Using MACE-MPA-0 in MACE, I calculate the maximum zone-centre phonon frequency without LO shift of 9 crystals that contain aluminium one at a time until one reaches 271.47 cm⁻¹ within 20.00 cm⁻¹.

The mean nearest-neighbour distance of each candidate is known from earlier calculations and is listed below.

\begin{tabular}{lrr}
\hline
candidate & structure & mean nearest-neighbour distance (Å) \\
\hline
AlGa2Sb3 & Imm2 & 2.682 \\
Ti4AlInN2 & P-6m2 & 2.294 \\
AlBN2 & R3m & 1.642 \\
TiAlIn2SbAs3 & Cm & 2.576 \\
Al2GaIn4Sb7 & R3m & 2.755 \\
TiAlNi & P3m1 & 2.550 \\
Al2Cd3O6 & R3m & 2.040 \\
CaAlSi & P-6m2 & 2.701 \\
MgHfAl2O6 & R32 & 1.920 \\
\hline
\end{tabular}

Earlier results for crystals that contain aluminium show that those with a larger mean nearest-neighbour distance mostly have a smaller value of maximum zone-centre phonon frequency without LO shift. I use this to choose the next candidate.

The search begins with AlBN2. Its maximum zone-centre phonon frequency without LO shift is 963.10 cm⁻¹. That is too high, so I take a crystal with a larger mean nearest-neighbour distance next: Al2GaIn4Sb7, whose mean nearest-neighbour distance is 2.755 Å. It gives 282.28 cm⁻¹. This is the crystal I was looking for, so the search ends here.